## Biaxial strain in the (0001) plane and the Fermi velocity of TiS2 (CdI2 type): locating a target value

We want the Fermi velocity of TiS2 (CdI2 type) to be 3.1 ×10⁵ m/s, within 0.1 ×10⁵ m/s. The question is which biaxial strain in the (0001) plane gives this. Calculations with LDA in SIESTA 5.4.2 answer it. The runs can be done at -3, -1.5, 0, +1.5 and +3 %. No other settings are possible.

The first setting is 0 %. The value there is 3.8 ×10⁵ m/s. This is too high. One run does not show which way to go. So a second run is made at −1.5 %. It gives 4.2 ×10⁵ m/s. Fit a straight line to the last two points. The target falls at about +2.6 %. So the next run is at +3 %. It gives 3.1 ×10⁵ m/s. This meets the target of 3.1 ×10⁵ m/s within the tolerance. The search took three runs.

All runs so far are collected in the following table, in order.

| strain (%) | mean Fermi velocity (×10⁵ m/s) |
|---|---|
| 0 | 3.8 |
| −1.5 | 4.2 |
| 3 | 3.1 |